Screening crystals of space group Cmmm that contain carbon by Young's modulus

The aim is to find, among 10 crystals of space group Cmmm that contain carbon, one with a Young's modulus of 390 GPa, give or take 3 GPa. Candidates are calculated one by one with PET-OMAD-S in UPET 0.3.1. For every candidate, earlier calculations provide the volume per atom, listed below.

```
candidate  volume per atom (Å³)
Zr2Hf2CN3                11.793
Zr4C3O                   12.465
Hf4C3N                   12.028
TaMo3C4                  10.369
Zr3VC4                   11.662
TaV3C4                    9.338
Hf4C3O                   12.056
V4C3O                     8.809
Ta5WC6                   10.831
Nb8C5N                   12.229
```

In earlier results for crystals of space group Cmmm that contain carbon, a lower Young's modulus mostly came with a larger volume per atom, so the volume per atom serves as a guide. For the first candidate, V4C3O, the calculated Young's modulus is 400 GPa. That is too high, so a crystal with a larger volume per atom is next: TaV3C4, whose volume per atom is 9.338 Å³. It gives 432 GPa. Contrary to the rule of thumb, TaV3C4 moved the result away from the target. Other factors besides volume per atom are at work, so the search continues. As the result is too high, Ta5WC6 is chosen next, its volume per atom of 10.831 Å³ being larger. It produces 392 GPa. That is a match, which ends the search after three runs.